### Finding a crystal with the right density of states at the Fermi level among crystals that contain tantalum

Here there are 8 crystals that contain tantalum, and the goal is the one whose density of states at the Fermi level comes to 0.61 states/eV per atom, within 0.02 states/eV per atom. Each candidate is calculated separately with LDA (VWN), using FLEUR MaX-R8.1. The crystal structures were relaxed beforehand with PBEsol, and these calculations start from those structures.

We already know the mean atomic mass of all the candidates:

| candidate | mean atomic mass (u) |
|---|---|
| TaVMoC3 (P3m1) | 60.6 |
| Ta3Co3SiGe2 (P-6) | 99.2 |
| Ta3Ir3SiGe2 (P-6) | 143.7 |
| TaVWC3 (P3m1) | 75.3 |
| TiTaVC3 (P3m1) | 52.6 |
| Ta3Ru3SiGe2 (P-6) | 113.3 |
| TaNbVC3 (P3m1) | 60.1 |
| Ta3Ni3SiGe2 (P-6) | 99.1 |

Among earlier results for crystals that contain tantalum, those with a higher mean atomic mass mostly have a higher density of states at the Fermi level, so that is what guides the choice here.

We start with Ta3Ni3SiGe2, and its density of states at the Fermi level comes out as 0.88 states/eV per atom.

We're above the target, so we pick TaNbVC3, whose mean atomic mass of 60.1 u is lower. That gives 0.40 states/eV per atom.

A straight line through the last two results puts the target at a mean atomic mass of about 77.2 u. Among the candidates left, TaVWC3 comes nearest with 75.3 u, and it gives 0.48 states/eV per atom.

If you put the results up on the board next to the rule that guided the search, they say the mean atomic mass of the crystal we are looking for ought to lie between 75.3 u and 99.1 u. When we check the candidates we have not tried yet, though, none of them lands in that range. The nearest result was 0.48 states/eV per atom, which came from TaVWC3.